## Search over biaxial strain in the (001) plane for a chosen density of ZrHfTi2O8 (Pmmm)

Target: a density of 5.66 g/cm³ for ZrHfTi2O8 (Pmmm), within 0.02 g/cm³. Calculations with PBE in the unnamed code search over biaxial strain in the (001) plane. Only the settings -2, -1, 0, +1 and +2 % are available for runs.

Starting at 0 % gives 5.76 g/cm³. The value so far is too high. Since stretching a crystal usually lowers its density, the next run uses +1 %, which gives 5.66 g/cm³. This is within tolerance of the target, 5.66 g/cm³, and the search ends after two runs.